The task is to find a crystal among 12 crystals of space group Pm-3m that contain chlorine whose Young's modulus is 39.37 GPa. A deviation of 0.70 GPa is allowed. We calculate one candidate after another with PET-OMAD-S in UPET 0.3.1.

The formation energy of each candidate was calculated earlier. The next table gives these values.

<table>
<tr><th>candidate</th><th>formation energy (eV/atom)</th></tr>
<tr><td>K4I3Cl</td><td>-1.6543</td></tr>
<tr><td>K3AgCl4</td><td>-1.5322</td></tr>
<tr><td>Rb3AgCl4</td><td>-1.4744</td></tr>
<tr><td>RbK3Cl4</td><td>-1.9767</td></tr>
<tr><td>Na4I3Cl</td><td>-1.4524</td></tr>
<tr><td>KAg3Cl4</td><td>-0.7443</td></tr>
<tr><td>Li4HCl3</td><td>-1.4420</td></tr>
<tr><td>Li4I3Cl</td><td>-1.4215</td></tr>
<tr><td>K4ICl3</td><td>-1.8444</td></tr>
<tr><td>Na4HCl3</td><td>-1.3899</td></tr>
<tr><td>K4H3Cl</td><td>-0.6340</td></tr>
<tr><td>RbAg3Cl4</td><td>-0.6667</td></tr>
</table>

We know something about crystals of space group Pm-3m that contain chlorine from earlier results. Their formation energy and Young's modulus mostly rise together. So a candidate with a higher formation energy likely has a higher Young's modulus.

The first calculation is for K3AgCl4. It gives 29.29 GPa. We are below the target. Next is Na4HCl3, with a higher formation energy of -1.3899 eV/atom. Its result is 39.34 GPa. The value agrees with 39.37 GPa within the tolerance. So this crystal is the one we wanted.